The aim is to find the biaxial strain in the (001) plane at which the density of Si3Ge3SnC (Pmm2) reaches 4.528 g/cm³, within 0.008 g/cm³. Calculations with GFN1-xTB in tblite answer this. The calculations are available only at the following settings: -3.6, -2.4, -1.2 and 0 %.

Starting at 0 %, the calculation returns 4.479 g/cm³. The value obtained so far was too low. It is known that stretching a crystal usually lowers its density. The next run therefore used -2.4 %, on the side this points to. It gave 4.583 g/cm³.

Following a straight line through the two latest results, the target should lie near -1.1 %. The run is made at -1.2 % and yields 4.529 g/cm³. The result meets the target of 4.528 g/cm³ within the tolerance. No further run is needed, and the search ends after three runs.